For CdSnSbBr (Pmmn), we want the strain along [010] under uniaxial stress that gives a volume per atom of 27.401 Å³ within 0.009 Å³. Calculations with PBEsol in the unnamed plane-wave code settle this. We can run the calculations at -1.5, -0.75, 0, +0.75 and +1.5 %, and at no other settings.

Starting at 0 %, we get 27.330 Å³. The current result is too low. We know that stretching a crystal usually gives it more volume, so we move to +1.5 %, and the value there is 27.430 Å³. A straight line through the two latest results hits the target at about +1.07 %. The closest setting is +0.75 %, with a result of 27.383 Å³. Between +0.75 % and +1.5 % the result crosses the target of 27.401 Å³, yet neither setting is close enough. The best we can offer is +0.75 %, which gives 27.383 Å³. Interpolating linearly between the two gives an estimate of about +1.04 %.